# Worked example: which share of Gd replaced by Y yields the wanted lattice parameter a for GdScO3 (Pnma)

Our target is a lattice parameter a of 5.7171 Å for GdScO3 (Pnma), with a tolerance of 0.0020 Å. The quantity to vary is the share of Gd replaced by Y. Calculations are done with r2SCAN in the unnamed code. Runs are possible only at the settings 0, 25, 50, 75 and 100 %.

The first run is at 25 %. It gives 5.7406 Å. This is too high. One run alone does not tell us which way to go, so we try 50 %. It gives 5.7318 Å.

The linear estimate is 92 %. Of the available settings, 100 % is nearest. It yields 5.7129 Å. The target is enclosed by the runs at 50 % and 100 %. A run at 75 %, inside this range, gives 5.7225 Å. Look at the neighbouring settings 75 % and 100 %. Their results bracket 5.7171 Å. Both miss the tolerance. The best available choice is 100 %, at 5.7129 Å. Interpolating linearly gives an estimate of about 89 %.